For Al2B2SbAs3 (Cm), we search for the share of As replaced by P that brings the lattice parameter a to 3.583 Å, within 0.007 Å. Each run uses SevenNet-0 in SevenNet 0.13.0. Only the settings 0, 16.7, 66.7, 83.3 and 100 % are available for a run, and the search stays within them.

The first run, at 66.7 %, gives 3.520 Å. We need a second point, because the value is too low and one run does not show the way. At 100 % we get 3.471 Å. Drawing a straight line through the last two results, we expect the target at about 24 %. The closest setting we can use is 16.7 %, which yields 3.581 Å. The result falls within the tolerance, which completes the search.

We now gather the runs described so far into one table, keeping the order in which they are carried out.

```
share replaced (%)  a (Å)
66.7                3.520
100                 3.471
16.7                3.581
```